Which of 12 films that contain aluminium has a work function of 4.185 eV, within 0.070 eV? The work function is calculated for one candidate at a time with PBEsol in GPAW.

The table below lists the mean nearest-neighbour distance of the candidates, as obtained in earlier calculations.

| candidate | crystal structure | film | mean nearest-neighbour distance (Å) |
|---|---|---|---|
| ZnAl4Pd(11-20) | R-3m | 8.3 Å | 2.5143 |
| Li3Al2(10-11) | – | 11 Å, Li at the surface | 2.7260 |
| ZnAlGa(0001) | R-3m | 20.6 Å | 2.5570 |
| TaAlSi(001) | – | 8 Å, Al at the surface | 2.6696 |
| AlIn2Ni2(0001) | – | 10 Å, Al at the surface | 2.5120 |
| AlGaNiRu(110) | P4mm | 8.4 Å | 2.4819 |
| Al2NiRu(110) | P4/mmm | 10.5 Å | 2.4917 |
| LuAlNiRe(110) | F-43m | 4.4 Å | 2.5342 |
| Al4CuPt(11-20) | R-3m | 4.1 Å | 2.4587 |
| AlGeP(11-20) | P3m1 | 5.9 Å | 2.3638 |
| ZnAl4Ni(100) | I422 | 9.1 Å | 2.4263 |
| Ti2AlSi3(010) | Amm2 | 5.4 Å | 2.5598 |

In films that contain aluminium, as earlier results show, those with a larger mean nearest-neighbour distance mostly have a smaller work function. The search is directed accordingly.

The search begins with Al4CuPt(11-20). Its work function is 4.575 eV. Since the result is too high, the next candidate should have a larger mean nearest-neighbour distance. We choose ZnAl4Pd(11-20), with 2.5143 Å, and obtain 4.474 eV. A linear estimate from the last two results places the target near a mean nearest-neighbour distance of 2.6734 Å. The closest remaining candidate is TaAlSi(001) (2.6696 Å), which yields 3.181 eV. A straight line through the last two results puts the target at a mean nearest-neighbour distance of about 2.5490 Å. Of the crystals left, ZnAlGa(0001) comes nearest, with 2.5570 Å, and gives 4.248 eV. No further crystals need to be examined, since this one meets the target within the tolerance.